Out of 11 crystals of two elements, we look for a crystal whose mean nearest-neighbour distance comes to 2.25 Å, allowing 0.03 Å. Its mean nearest-neighbour distance is computed candidate by candidate with rVV10 in Quantum ESPRESSO. We already have the mean atomic mass for all candidates, and it is listed below.

| candidate | mean atomic mass (u) |
|---|---|
| ZrN (rock salt) | 52.62 |
| Li3Sb (Fm-3m) | 35.65 |
| AlPt (CsCl type) | 111.03 |
| ScN (rock salt) | 29.48 |
| GeTe (zinc blende) | 100.11 |
| PdSe2 (Pbca) | 88.12 |
| InAs (zinc blende) | 94.87 |
| SiC (zinc blende) | 20.05 |
| PbTe (rock salt) | 167.40 |
| TiC (P6_3/mmc) | 29.94 |
| ZnCu (CsCl type) | 64.46 |

In earlier results for crystals of two elements, a higher mean atomic mass has mostly been accompanied by a larger mean nearest-neighbour distance. We use this trend to decide which of the candidates to examine.

The search begins with SiC, which yields 1.91 Å. Being below the target, the result points toward a higher mean atomic mass, so we calculate ZnCu (64.46 u) and find 2.58 Å. The linear estimate based on the two most recent results is a mean atomic mass of about 42.59 u. Li3Sb comes closest among the remaining crystals, at 35.65 u, and gives 2.85 Å. The result for Li3Sb moved away from the target, against the rule of thumb, so the mean atomic mass is clearly not all that counts. The search continues nonetheless. Because the last value is too high, the next candidate should have a lower mean atomic mass. ScN, at 29.48 u, is chosen and yields 2.26 Å. This is within the tolerance around the target of 2.25 Å, so the crystal sought has been found.